Which pressure gives Si4GeC5 (Cm) the wanted lattice parameter a

The lattice parameter a of Si4GeC5 (Cm) depends on the pressure. Which pressure gives 10.30 Å, within 0.01 Å? PET-OMat-S calculations in UPET 0.3.1 are used to find out. Runs are available only at 0, 4, 8 and 12 GPa.

The first run is at 0 GPa. It gives 10.37 Å. So far the value is too high. The search moves to 8 GPa because pressure usually shortens the lattice parameters. Result: 10.24 Å.

By a straight line through the last two results, the target lies near 4.3 GPa. So the next run is at 4 GPa. It gives 10.30 Å. That is close enough to 10.30 Å. Search done after three runs.

For reference, the table repeats all runs in the order they were carried out.

\begin{tabular}{lr}
\hline
pressure (GPa) & a (Å) \\
\hline
0 & 10.37 \\
8 & 10.24 \\
4 & 10.30 \\
\hline
\end{tabular}